I searched for the biaxial strain in the (001) plane that gives HfPt2SnSe8 (P2/m) a minimum direct gap of 1.403 eV, accepting a deviation of 0.020 eV. All runs used HSE06 with VASP. Before these calculations, the structures were relaxed with a different method, r2SCAN+rVV10. It should be said that the calculations are restricted to -1.5, -0.75, 0, +0.75 and +1.5 %.

At +1.5 %, the calculation gives 1.176 eV.

With the first run at the end of the available range giving a value that is too low, all remaining settings lie on one side of it. Of these, 0 % is tried next and gives 1.389 eV. At 0 %, the result of 1.389 eV meets the target of 1.403 eV. This took two runs.